At which share of Ga replaced by Al does Ga4In4Se5S3 (Pm) have a band gap of 0.62 eV? Tolerance 0.02 eV. Runs use PBE+D3(BJ) in VASP 6.6.1. Settings are limited to 0, 25, 50, 75 and 100 %. Other values cannot be run.

At 100 % the value is 1.13 eV. The value from the first run was too high. That run was already at an end of the available settings. So the search moves to the one side left. Next is 50 %, with 0.90 eV. Closer, still short. Further to 0 %. Result: 0.63 eV. This is within the tolerance of the target. The search ends.